Matching a target isotopically pure lattice thermal conductivity at 300 K in C (diamond) by varying the strain along [001] under uniaxial stress

For C (diamond), an isotopically pure lattice thermal conductivity at 300 K of 3303.49 W/(m K) is wanted, within 10.00 W/(m K). The strain along [001] under uniaxial stress that gives it is found from PBEsol calculations in VASP 6.6.1. Available settings: -0.8, 0, +0.8 and +1.6 %. No other settings can be run.

The first run is made at 0 %. It gives 3240.89 W/(m K). Too low a value is obtained. One run does not show the direction. A second run is therefore made at +0.8 %, with 3136.54 W/(m K).

A straight line through the last two results points to about -0.48 %. The closest available setting, -0.8 %, gives 3308.34 W/(m K). The result is close enough to 3303.49 W/(m K), and the search is complete.